The aim is to find which of 13 crystals that contain lead has a maximum zone-centre phonon frequency without LO shift of 395 cm⁻¹, within 20 cm⁻¹, calculating one candidate at a time with rev-vdW-DF2 in Quantum ESPRESSO. Listed here is volume per atom for the candidates, as found in earlier calculations.

| candidate | volume per atom (Å³) |
|---|---|
| CdPbO2 (P4mm) | 17.64 |
| PbO (Pmn2_1) | 19.23 |
| Ag2PbAsI (P3m1) | 27.83 |
| PbI2 (CdI2 type) | 42.71 |
| PbIBr (P3m1) | 38.68 |
| PbBr2 (Cmce) | 36.22 |
| PbTiO3 (P4mm) | 12.95 |
| PbS (P6_3mc) | 26.89 |
| PbF4 (I4/mmm) | 15.03 |
| GePbC2 (P-6m2) | 18.22 |
| SnPbBr4 (C2/m) | 35.00 |
| PbI2 (P6_3mc) | 42.82 |
| SnPb3O6 (R3) | 16.70 |

Guiding the choice is a rule from earlier results for crystals that contain lead: as volume per atom rises, maximum zone-centre phonon frequency without LO shift mostly falls.

A first calculation on PbBr2 yields 143 cm⁻¹. Since the result is too low, Ag2PbAsI is chosen next for its smaller volume per atom of 27.83 Å³, and it gives 185 cm⁻¹. The value lies below the target. A candidate with a smaller volume per atom is needed. GePbC2, at 18.22 Å³, gives 769 cm⁻¹. Next, PbS is chosen, since its volume per atom of 26.89 Å³ lies nearest to the 24.37 Å³ given by a straight line through the last two results. It gives 238 cm⁻¹. Too low. Next is PbO, whose volume per atom of 19.23 Å³ is smaller, with a result of 406 cm⁻¹. The search is complete after five runs, since this crystal meets the target.